### Choosing the share of Ta replaced by Zr that gives TaC (rock salt) its target lattice parameter a

We seek the share of Ta replaced by Zr at which TaC (rock salt) has a lattice parameter a of 3.14 Å (tolerance 0.01 Å). The lattice parameter a is calculated with PBEsol, using GPAW. The available settings are 0, 33.3, 66.7 and 100 %. Runs cannot be performed anywhere else.

A first calculation at 100 % yields 3.30 Å. The first run, at the outermost setting, gave a value that is too high. With that, the search can only move in one direction. Next comes 33.3 %, with a result of 3.19 Å. A linear estimate from the last two runs puts the target near 3 %. We take the closest setting, 0 %, and obtain 3.14 Å. That lies within the tolerance, and the search is complete after three runs.